**Finding the share of Mg replaced by Zn that gives MgTe (zinc blende) the wanted maximum zone-centre vibration frequency**

The goal is a maximum zone-centre vibration frequency of 220 cm⁻¹ for MgTe (zinc blende), within 20 cm⁻¹. We change the share of Mg replaced by Zn and calculate the maximum zone-centre vibration frequency with PBE, using Quantum ESPRESSO. Pick the setting from this list: 0, 25, 50, 75 and 100 %. Other values cannot be run.

The first run is at 75 %. It gives 256 cm⁻¹. The result is above the target. To find the direction, we run at 25 %. This gives 266 cm⁻¹. The result moved away from the target. So we turn around and run at 100 %. The result is 176 cm⁻¹. The closest result is 256 cm⁻¹, from 75 %. It is still outside the tolerance. The target 220 cm⁻¹ lies between the results for the neighbours 75 % and 100 %. A straight line between these results crosses the target at about 86 %.